**The volume per atom of TaVSi2As2 (P4mm) as a function of biaxial strain in the (110) plane**

For TaVSi2As2 (P4mm), we need the biaxial strain in the (110) plane at which its volume per atom comes to 15.573 Å³ within 0.050 Å³. We find it with HSE06 runs in the unnamed plane-wave code. Any run has to use one of 0, +1.2, +2.4 and +3.6 %.

The first run, at +3.6 %, gives 15.866 Å³. So far the result is too high. Given that stretching a crystal usually gives it more volume, +2.4 % is the natural next step, and it gives 15.562 Å³. That is close enough to the target of 15.573 Å³, and the search stops here. By interpolation, the setting for exactly 15.573 Å³ is about +2.44 %.